# Searching crystals that contain cadmium for a set volume per atom

Which of 13 crystals that contain cadmium had a volume per atom of 37.208 Å³, within 0.700 Å³? We calculated one candidate after another with MACE-MPA-0 in MACE 0.3.16.

For guidance, the mean atomic mass was already available for every candidate, as listed.

| candidate | mean atomic mass (u) |
|---|---|
| MgZnCd2O4 (Cm) | 47.3 |
| ZnCd2SnO4 (Pmm2) | 59.1 |
| Zn5CdSe3S3 (P3m1) | 64.4 |
| CdHgPCl (Pmm2) | 94.9 |
| MgSc2V2Cd (Cmmm) | 54.8 |
| Zn2CdSe2S (Imm2) | 72.2 |
| LiCdPtSn (F-43m) | 108.3 |
| NbAlCd2S6 (R3) | 53.7 |
| Be3CdO4 (I-42m) | 25.4 |
| MgZn6CdO8 (Imm2) | 41.1 |
| HgCdTe2 (P3m1) | 142.1 |
| MgCd3S4 (R3m) | 61.2 |
| Y2CdSe4 (spinel) | 86.6 |

For crystals that contain cadmium, a higher mean atomic mass had mostly come with a larger volume per atom in earlier results, so the search followed that trend. For the first candidate, MgSc2V2Cd, the volume per atom came out as 19.611 Å³. Too low: the next choice was HgCdTe2, whose mean atomic mass was higher at 142.1 u. The result was 36.883 Å³. That matched the target of 37.208 Å³, so the search stopped after two runs.